# Candidates among crystals of space group Fm-3m that contain oxygen for a wanted transverse speed of sound

The question was which of these 13 crystals of space group Fm-3m that contain oxygen has a transverse speed of sound of 4.869 km/s, give or take 0.080 km/s. I ran the candidates one by one with PET-OMat-S in UPET. The table lists the mean atomic mass of each candidate. These values were known beforehand.

| candidate | mean atomic mass (u) |
|---|---|
| RbLaV2O6 | 42.2 |
| Al2SnPbO6 | 47.6 |
| Ba2LuNbO6 | 63.9 |
| Sr2GaBiO6 | 55.0 |
| NiMoPb2O6 | 66.5 |
| Ba2ZnTeO6 | 56.4 |
| K2WSnO6 | 47.7 |
| Ba2FeTeO6 | 55.4 |
| KBaV2O6 | 37.4 |
| SrCaTi2O6 | 31.9 |
| La2TiFeO6 | 47.8 |
| KBaTa2O6 | 63.4 |
| SrRu2PbO6 | 59.3 |

For crystals of space group Fm-3m that contain oxygen, earlier results show a clear trend. A higher mean atomic mass usually means a lower transverse speed of sound. So I picked candidates with that in mind.

1. I started with K2WSnO6, which gave 4.026 km/s.
2. That is too low, so I picked a crystal with a lower mean atomic mass: KBaV2O6, at 37.4 u. It gave 4.559 km/s.
3. That falls short. A crystal with a lower mean atomic mass should help, so I ran SrCaTi2O6, whose mean atomic mass is 31.9 u. It gave 4.870 km/s.

This one fits, so I stopped here.